Target: mean nearest-neighbour distance of CaMg2Sb2 (P-3m1) equal to 2.929 Å, tolerance 0.002 Å. Variable: biaxial strain in the (0001) plane. Method: PET-OMat-S. Program: UPET 0.3.1. Runs are available only at the following settings: -1.5, -1, -0.5 and 0 %.

Run 1, at −0.5 %: 2.943 Å.
Because stretching a crystal usually moves its atoms apart, and the value obtained so far is too high, the search moves to −1 %. This run gives 2.934 Å.
From a linear estimate the target lies at about −1.28 %. At −1.5 %, the nearest available setting, the value is 2.925 Å.
−1.5 % and −1 % are neighbouring settings, and the target of 2.929 Å lies between their results. Neither result is within the tolerance. The closer one is obtained with −1.5 %: 2.925 Å. Linear interpolation between the two results reaches the target at about −1.28 %.

All runs described above are listed below in order of execution.

```
strain (%)	mean nearest-neighbour distance (Å)
-0.5	2.943
-1	2.934
-1.5	2.925
```